This section searches 8 films with (001) faces for an ionisation energy of 4.888 eV, within 0.030 eV. Each candidate is calculated in turn with r2SCAN+D4 in VASP 6.6.1. Atomic positions and cells were relaxed beforehand with r2SCAN. The band gap of each candidate is known from earlier calculations. The table lists these values.

| candidate | crystal structure | film | band gap (eV) |
|---|---|---|---|
| MgH2(001) | rutile | 18.0 Å | 4.0 |
| LiInSi2O6(001) | C2/c | 7.6 Å | 2.1 |
| NaMgSb(001) | P4/nmm | 7.6 Å | 1.8 |
| YbTe(001) | rock salt | 9.3 Å | 2.0 |
| NaHS(001) | P2_1/m | 11.6 Å | 4.0 |
| InAs(001) | Pa-3 | 11.1 Å | 0.6 |
| CsI(001) | rock salt | 7.8 Å | 4.6 |
| BaCeO3(001) | Pnma | 12.4 Å | 2.3 |

Among films with (001) faces, a larger band gap mostly goes with a higher ionisation energy. The search uses this to pick candidates. Candidate 1 is BaCeO3(001), with an ionisation energy of 5.321 eV. The target is lower than this. A smaller band gap is needed. NaMgSb(001), with 1.8 eV, yields 3.269 eV. A straight line through the last two results puts the target at a band gap of about 2.2 eV. Among the remaining candidates, LiInSi2O6(001) comes nearest, at 2.1 eV. It gives 6.253 eV. The straight line through the last two results points to a band gap of about 2.0 eV. The next candidate is YbTe(001), at 2.0 eV. Its value is 4.891 eV. This value is close enough to the target. No further crystal is checked.